I want to find the share of O replaced by N at which TiGeO4 (Cmmm) has a maximum gap near the Fermi level of 0.845 eV, within 0.030 eV. For this, I run PBEsol calculations in SIESTA 5.4.2. For the structures, I used those obtained earlier by relaxation with r2SCAN. The set of settings I can compute is fixed to 0, 6.25, 12.5 and 25 %, and no other setting can be checked.

I start at 25 %. The result is 0.410 eV.

Because the starting setting was already at the edge of the range and its result was too low, the search can only move in one direction. I take 6.25 % and obtain 0.855 eV.

This is within the tolerance, so I stop here.

Interpolated between the runs, the value of exactly 0.845 eV lies at about 6.67 %.